Selecting a crystal from crystals that contain lanthanum by its elastic constant C12

Among 13 crystals that contain lanthanum, the workflow searches for one with an elastic constant C12 of 70 GPa within 3 GPa. The elastic constant C12 is obtained from SevenNet-0+D3(BJ) calculations in SevenNet, one candidate at a time. Before the search begins, the formation energy of each candidate is taken from earlier calculations and listed in the table that follows.

| candidate | structure | formation energy (eV/atom) |
|---|---|---|
| LaYAl2O6 | P-3m1 | −3.25 |
| LaLuO3 | P3m1 | −3.60 |
| LaNdO3 | P3m1 | −3.51 |
| LaYAlGaO6 | R3 | −3.11 |
| LaLuY2O6 | P3m1 | −3.60 |
| LaTaSi2O8 | I-4m2 | −2.93 |
| La2YAlO6 | R-3 | −3.45 |
| La2LuAlO6 | R-3 | −3.53 |
| LaBiI2O2 | P4mm | −2.12 |
| KLaSn2O6 | P4/mmm | −2.26 |
| KLaZr2O6 | P4/mmm | −3.24 |
| LaY2ScO6 | R3 | −3.58 |
| LaGa2BiO6 | R3 | −2.21 |

For crystals that contain lanthanum, earlier results indicate that the elastic constant C12 is mostly lower where the formation energy is higher. The search uses this to decide which candidate to try. The first candidate is KLaZr2O6, with a calculated elastic constant C12 of 76 GPa. To bring the value down, the next candidate should have a higher formation energy. The choice is LaTaSi2O8, at −2.93 eV/atom, which gives 68 GPa. With this result inside the tolerance, the crystal is identified, and the workflow stops after two runs.